**Search among crystals that contain aluminium for a given band gap**

Which of 11 crystals that contain aluminium has a band gap of 1.373 eV, within 0.070 eV? We calculate the band gap for one candidate at a time with LDA in CP2K 2026.2. Earlier calculations provide the formation energy for all candidates, as listed here.

```
candidate             formation energy (eV/atom)
AlAgSb2Se5 (P3m1)                         −0.328
AlIn3S4 (I-42m)                           −0.717
Al3Ga5As5N3 (P3m1)                        −0.349
AlN (rock salt)                           −1.677
Al2Ga2AsP3 (P3m1)                         −0.483
AlTlPN (R3m)                              −0.313
Y2AlInN4 (P-4m2)                          −1.285
Al2GaInP4 (I-42m)                         −0.477
Sc2Al6Ga3InP12 (P1)                       −0.557
Y2Al2GaN5 (R3m)                           −1.365
Al2Cu (antifluorite)                      −0.225
```

For crystals that contain aluminium, earlier results link the two properties. Those with a higher formation energy mostly have a smaller band gap. The next candidate is chosen on this basis.

1. First candidate: AlN. Result: 4.604 eV.
2. Above the target, so we move to a higher formation energy. Sc2Al6Ga3InP12 has −0.557 eV/atom and gives 1.507 eV.
3. Linear estimate: a formation energy of about −0.509 eV/atom. Nearest remaining candidate: Al2Ga2AsP3 (−0.483 eV/atom). Result: 1.333 eV.

Al2Ga2AsP3 meets the target of 1.373 eV, with 1.333 eV. The search took three runs.